My aim is a crystal among 12 point defects in crystals that contain selenium with a change in volume per atom of 1.11 %, give or take 0.20 %. I run rev-vdW-DF2 calculations in VASP for one candidate after another.

For each candidate, the distance to the site's neighbours from earlier calculations is listed below.

| candidate | crystal structure | defect | mean distance to neighbours (Å) |
|---|---|---|---|
| TaWSeS3 | P3m1 | 16.7% Sb | 2.9953 |
| PtSn2Se5S | P3m1 | As-doped, cell of 36 atoms | 2.5422 |
| NbWTe2Se2 | P-6m2 | 25% Ta | 2.7912 |
| CrWSe4 | P-6m2 | P-doped, cell of 24 atoms | 2.4130 |
| VMoTe3Se | P3m1 | Br-doped, cell of 24 atoms | 2.6008 |
| ScAlSe3 | P3m1 | Pb-doped, cell of 35 atoms | 2.8748 |
| WMoTeSe3 | P3m1 | Br-doped, cell of 24 atoms | 2.6394 |
| Mo4Se7S | P3m1 | W-doped, cell of 36 atoms | 2.5387 |
| Ga4Se3S | P3m1 | 4.17% Hg | 2.6407 |
| W2Mo2Se7S | P3m1 | Ta-doped, cell of 36 atoms | 2.5765 |
| Ge2SeS | Pmn2_1 | Ga-doped, cell of 32 atoms | 2.4800 |
| VSnSe2S2 | P-3m1 | Sb-doped, cell of 24 atoms | 2.6133 |

Earlier results for point defects in crystals that contain selenium show that those with a larger distance to the site's neighbours mostly have a larger change in volume per atom, and I used this to guide my choice.

1. Starting with P-doped CrWSe4, I get −1.70 % for the change in volume per atom.
2. The value is too low. So the next pick is Ga4Se3S with 4.17% Hg, whose distance to the site's neighbours is larger, at 2.6407 Å. It gives −0.03 %.
3. Drawing a straight line through the two latest results suggests a distance to the site's neighbours of roughly 2.7961 Å. The closest remaining crystal is NbWTe2Se2 with 25% Ta, at 2.7912 Å, which yields 1.01 %.

With this result, I have found the crystal I was looking for, after three runs.